The target is a maximum zone-centre phonon frequency without LO shift of 237.56 cm⁻¹ for GaAs (Pa-3), with an accepted deviation of 0.70 cm⁻¹. The required pressure is found from a series of GFN1-xTB calculations in tblite. Only the settings 0, 1, 2 and 4 GPa are available for runs.

At 0 GPa, a value of 229.41 cm⁻¹ is obtained in the first run.

With the first run made at a limit of the range and its value too low, settings on only one side are left for consideration. 2 GPa is selected next. The result is 237.45 cm⁻¹.

The target is thereby met within the tolerance, so no further runs are made.